Among 12 crystals of two elements, we search for one with a maximum zone-centre phonon frequency without LO shift of 630.34 cm⁻¹ within 30.00 cm⁻¹, calculating each candidate separately with optB88-vdW in CP2K. Earlier calculations give the following values of volume per atom for the candidates.

```
candidate          volume per atom (Å³)
SiSe2 (CdI2 type)                  22.4
InSe (C2/m)                        28.0
TaN (zinc blende)                  13.3
ZrS2 (CdI2 type)                   22.8
WTe2 (P6_3/mmc)                    27.2
PdTe (rock salt)                   22.8
BN (P6_3/mmc)                       9.1
WMo2 (CdI2 type)                   16.0
HfO2 (P4_2/nmc)                    11.1
WO3 (P4/nmm)                       14.0
SnSe2 (CdI2 type)                  27.3
ScAl (CsCl type)                   19.2
```

For crystals of two elements, a larger volume per atom mostly goes with a lower maximum zone-centre phonon frequency without LO shift, as earlier results show. We use this to choose. A first calculation on WMo2 returns 231.06 cm⁻¹. Too low, then. Next is BN, whose volume per atom of 9.1 Å³ is smaller, and it yields 1352.76 cm⁻¹. Next, a linear estimate gives a volume per atom of about 13.5 Å³, and TaN, with 13.3 Å³, is the closest candidate left. It gives 361.85 cm⁻¹. By a straight line through the two latest results, the target lies near a volume per atom of 12.2 Å³. Trying HfO2 (11.1 Å³) gives 647.61 cm⁻¹. Here we have found the crystal in question, and no further run is needed.